Which of 11 films that contain silicon has a work function of 4.467 eV, within 0.030 eV? We calculate the work function for one candidate at a time, with PBE in VASP 6.6.1.

Earlier calculations have already provided the mean nearest-neighbour distance of every candidate:

| candidate | crystal structure | film | mean nearest-neighbour distance (Å) |
|---|---|---|---|
| LaSi2(100) | I4_1/amd | 8.7 Å | 2.5970 |
| VSi2(0001) | P6_222 | 12.7 Å | 2.4857 |
| CoNiSi2(010) | Pmn2_1 | 10.4 Å | 2.2796 |
| YCoIrSi2(100) | I-4m2 | 4.0 Å | 2.3666 |
| Ti4PtSi3(001) | – | 10 Å, Pt at the surface | 2.4856 |
| NiPtSiGe(100) | Pmn2_1 | 5.4 Å | 2.3458 |
| PtRuSiGe(001) | P2_1 | 14.8 Å | 2.3995 |
| CoNiSiGe(001) | P2_1/m | 5.9 Å | 2.2798 |
| LiYAlSi2(100) | Imm2 | 6.0 Å | 2.6205 |
| TiIrSi2(100) | Pmn2_1 | 5.9 Å | 2.4732 |
| HfNi2Si2(100) | I4/mmm | 3.8 Å | 2.3319 |

The choice is guided by earlier results for films that contain silicon: there, a larger mean nearest-neighbour distance mostly means a smaller work function.

LaSi2(100) comes first and gives 3.440 eV. Since the value is too low, we pick CoNiSiGe(001), whose mean nearest-neighbour distance is smaller at 2.2798 Å. The result is 4.344 eV. A straight line through the last two results meets the target at a mean nearest-neighbour distance of about 2.2366 Å, so we calculate CoNiSi2(010), the nearest remaining at 2.2796 Å, and get 4.914 eV. The search has ended without a match. The results so far and the search rule put the wanted mean nearest-neighbour distance between 2.2796 Å and 2.2798 Å, but no untried candidate falls in that range. The closest result came from CoNiSiGe(001), with 4.344 eV.